Goal: a band gap of 2.86 eV for AlBN2 (Amm2), within 0.02 eV, by adjusting the pressure. Calculations: r2SCAN+rVV10, VASP. Structure relaxation was done earlier with rev-vdW-DF2, and I kept those structures here. Runs are possible at 0, 1, 2 and 4 GPa and at no other settings.

I started at 0 GPa, which gives 2.97 eV. The next run uses 1 GPa and gives 2.86 eV. I chose it because the first run, made at the extreme setting, gave a result that was too high, so only settings on one side were left. That is within the tolerance, so the search ends here.